### Screening crystals with the rock-salt structure by Young's modulus

Among 12 crystals with the rock-salt structure, one with a Young's modulus of 378.12 GPa within 10.00 GPa is the goal. We compute the Young's modulus candidate by candidate with PET-OMat-S in UPET 0.3.1.

Previous calculations fix the volume per atom of every candidate. The table below gathers these results.

```json
[
  {"candidate": "ZrAs", "volume per atom (Å³)": 20.462},
  {"candidate": "PbS", "volume per atom (Å³)": 27.042},
  {"candidate": "LaO", "volume per atom (Å³)": 17.188},
  {"candidate": "LaP", "volume per atom (Å³)": 27.711},
  {"candidate": "TaC", "volume per atom (Å³)": 11.222},
  {"candidate": "FeSe", "volume per atom (Å³)": 17.295},
  {"candidate": "ScTe", "volume per atom (Å³)": 25.629},
  {"candidate": "SmO", "volume per atom (Å³)": 15.239},
  {"candidate": "CdTe", "volume per atom (Å³)": 28.868},
  {"candidate": "ScSe", "volume per atom (Å³)": 20.588},
  {"candidate": "HfAs", "volume per atom (Å³)": 19.897},
  {"candidate": "VN", "volume per atom (Å³)": 8.777}
]
```

For crystals with the rock-salt structure, earlier results link a larger volume per atom to a lower Young's modulus in most cases, and the search relies on this link.

A calculation for LaP, the first candidate, yields 101.34 GPa. The value lies below the target, and SmO, with a smaller volume per atom of 15.239 Å³, comes next. The calculation yields 203.35 GPa. That is too low, so the next candidate has a smaller volume per atom: VN, at 8.777 Å³. It gives 378.15 GPa. This crystal fits the target of 378.12 GPa, and the search concludes after three runs in total.